We seek the strain along [001] under uniaxial stress at which the transverse strain of ZrO2 (P4_2/nmc) reaches 0.171 % within 0.030 %, using calculations with PBEsol in VASP 6.6.1. Calculations are available only at -3, -1.5, +1.5 and +3 %.

The first run, at +1.5 %, gives −0.160 %. −1.5 % is chosen next because the value is too low and a crystal that is stretched in one direction usually shrinks across it. It gives 0.172 %.

This lies within tolerance, so the search stops after two runs. By interpolation, the value would be exactly 0.171 % at about −1.49 %.